Biaxial strain in the (110) plane as a control parameter for the volume per atom of Pb5Te2SeS2 (I4mm)

Calculations with PBEsol in VASP are used to locate the biaxial strain in the (110) plane at which Pb5Te2SeS2 (I4mm) has a volume per atom of 30.69 Å³, within 0.06 Å³. Calculations are available only at 0, +0.8, +1.6 and +2.4 %.

A first calculation at 0 % yields 29.79 Å³. It is known that stretching a crystal usually gives it more volume. Given a result that is too low, the search continued with +0.8 %, which gave 30.22 Å³. A straight line through the last two runs reaches the target at about +1.67 %. The nearest available setting is +1.6 %, which gives 30.65 Å³. The value falls within the tolerance, which ends the search after three runs.